## Searching over the biaxial strain in the (001) plane for a wanted volume per atom of BaGa2As2 (P2_1/c)

The task is to find the biaxial strain in the (001) plane at which BaGa2As2 (P2_1/c) has a volume per atom of 26.72 Å³. A deviation of 0.07 Å³ is allowed. Each run uses PET-OMat-S in UPET. The calculations can be done only at -1.2, 0, +1.2 and +2.4 %.

The first setting tried is −1.2 %. It yields 26.57 Å³.

So far the result is too low. Since stretching a crystal usually gives it more volume, we move to 0 %. The result is 26.94 Å³. The settings −1.2 % and 0 % are neighbours. The target of 26.72 Å³ lies between their results. Neither result is within the tolerance. The closer one is −1.2 %, with 26.57 Å³. A straight line between the two results reaches 26.72 Å³ at about −0.7 %.